**Finding a crystal with a set band gap among crystals that contain strontium**

For 14 crystals that contain strontium, PBEsol calculations in GPAW determine the band gap one crystal at a time until one matches 2.741 eV within 0.200 eV.

The following table lists the formation energy for each candidate, taken from earlier calculations.

```
candidate              formation energy (eV/atom)
SrTl (CsCl type)                           -0.476
BaSrHf2O6 (Cmmm)                           -3.392
BaSrCl4 (P4/mmm)                           -2.603
SrHf2PbO6 (Fm-3m)                          -2.949
SrCaSbI (P4/mmm)                           -1.296
BaSrTiO4 (I4mm)                            -3.079
Sr2ZrPbO6 (Amm2)                           -2.524
SrMgHf2O6 (I-42m)                          -3.164
SrSO3 (P2_1/m)                             -2.263
BaSrAl8 (P4/mmm)                           -0.231
Sr2TiGeO6 (Fm-3m)                          -2.812
SrLaSn8 (Amm2)                             -0.444
Sr2Ca2AsPBr2 (I4/mmm)                      -1.530
Sr3WO6 (R-3)                               -2.802
```

The search draws on a trend from earlier results: crystals that contain strontium with a higher formation energy mostly have a smaller band gap. The search begins with Sr2ZrPbO6, which gives 0.940 eV. Too low, so we choose SrMgHf2O6, whose formation energy is lower at -3.164 eV/atom. Its result is 3.693 eV. A straight line through the last two results puts the target at a formation energy of about -2.943 eV/atom. Among the remaining candidates, SrHf2PbO6 comes nearest (-2.949 eV/atom), and it gives 3.069 eV. The last two results, joined by a straight line, point to a formation energy of about -2.836 eV/atom. Of the candidates left, Sr2TiGeO6 lies closest with -2.812 eV/atom. It gives 2.811 eV. After four runs, Sr2TiGeO6 reaches 2.811 eV, within the tolerance.